Goal: a density of 5.80 g/cm³, within 0.20 g/cm³, among 11 crystals of space group Cm. One candidate per run, calculated with PBE in VASP.

The mean atomic mass of each candidate is already known:

\begin{tabular}{lr}
\hline
candidate & mean atomic mass (u) \\
\hline
TaVO5 & 44.6 \\
Y2VAlO7 & 33.4 \\
Si2Ge3C7 & 29.8 \\
Al2In4As3N3 & 65.0 \\
SiGe2PbTe5 & 113.2 \\
Y2HfGeO7 & 49.2 \\
Ga2AsP & 61.3 \\
TiTa2Nb2C5 & 65.6 \\
TaNb2CO2 & 68.5 \\
Al2GaBN4 & 23.8 \\
In4As2PN & 81.8 \\
\hline
\end{tabular}

For crystals of space group Cm, the density is mostly higher where the mean atomic mass is higher, according to earlier results. The next candidate is chosen on this basis. Starting with Ga2AsP, the result is 4.58 g/cm³. Too low. A candidate with a higher mean atomic mass is next, In4As2PN (81.8 u), which gives 5.45 g/cm³. Next, with a higher mean atomic mass: SiGe2PbTe5 (113.2 u), giving 5.70 g/cm³. The search stops here, since this crystal matches 5.80 g/cm³.